**Minimum direct gap among crystals of three elements**

Out of 13 crystals of three elements, which one has a minimum direct gap of 0.86 eV (within 0.10 eV)? To find out, we calculated the minimum direct gap for the candidates one after the other, using LDA in VASP. Before these calculations, the crystal structures had been relaxed with r2SCAN.

To guide the search, the table shows the known mean atomic mass of each candidate.

\begin{tabular}{lr}
\hline
candidate & mean atomic mass (u) \\
\hline
ScTaO4 (Cmc2\_1) & 48.3 \\
Al4AsP3 (Amm2) & 34.5 \\
TlPbI3 (Pnma) & 158.5 \\
RuPSe (P2\_1/c) & 70.3 \\
TiGeO4 (P-42\_1m) & 30.7 \\
K3SiBr7 (P4/mbm) & 64.1 \\
CaGeO3 (R-3) & 32.1 \\
CuSbS2 (Pnma) & 62.4 \\
Si3SnO8 (C2/m) & 27.6 \\
LaNbO4 (C2/m) & 49.3 \\
AlAgO2 (R-3m) & 41.7 \\
LiNbO3 (R-3) & 29.6 \\
Ca2SiO4 (Pnma) & 24.6 \\
\hline
\end{tabular}

To pick candidates, we used a trend from earlier results for crystals of three elements. There, a higher mean atomic mass mostly comes with a smaller minimum direct gap.

1. First we calculated Si3SnO8: 3.43 eV.
2. The value is above the target, so we picked RuPSe, which has a higher mean atomic mass (70.3 u). Its result is 0.84 eV.

This crystal fits the target of 0.86 eV, and the search ends after two runs.